The share of Ga replaced by Cr is sought at which GaN (zinc blende) has a lattice parameter a of 4.5352 Å (tolerance 0.0007 Å). Runs are done with CHGNet 0.3.0 in the chgnet package. Only 0, 3.7, 6.25 and 12.5 % are available as settings for the runs.

A first run at 3.7 % gives a value of 4.5390 Å.
The value exceeds the target. To establish which way to go, a run at 6.25 % follows. It gives 4.5413 Å.
Moving the other way, to 0 %, gives 4.5357 Å.
That meets the target of 4.5352 Å within the set tolerance, so no further runs are needed.